For Si2GeSn3N8 (Pm), the biaxial strain in the (100) plane was sought at which the density equals 5.09 g/cm³ to within 0.01 g/cm³, using SevenNet with SevenNet-l3i5+D3(BJ). Of all conceivable settings, runs are possible only at 0, +0.5, +1 and +1.5 %.

The search was started at +1.5 %, where a value of 5.06 g/cm³ was obtained. Because stretching a crystal usually lowers its density, a result that is too low indicates on which side the next setting lies. +1 % was therefore run, giving 5.09 g/cm³. With this result inside the tolerance, the search was concluded after two runs.